At which share of Cu replaced by Au does the formation energy of In2Cu3Ag3 (Pmm2) reach 0.1498 eV/atom, within 0.0100 eV/atom? I answered this with optB88-vdW calculations in SIESTA 5.4.2. Runs are possible at 0, 33.3, 66.7 and 100 % and at no other settings.

I started at 0 %, which gives 0.2146 eV/atom. The next run uses 33.3 % and gives 0.1472 eV/atom. I chose it because the first run, made at the extreme setting, gave a result that was too high, so only settings on one side were left. This meets the target of 0.1498 eV/atom within the tolerance, and I stopped after two runs.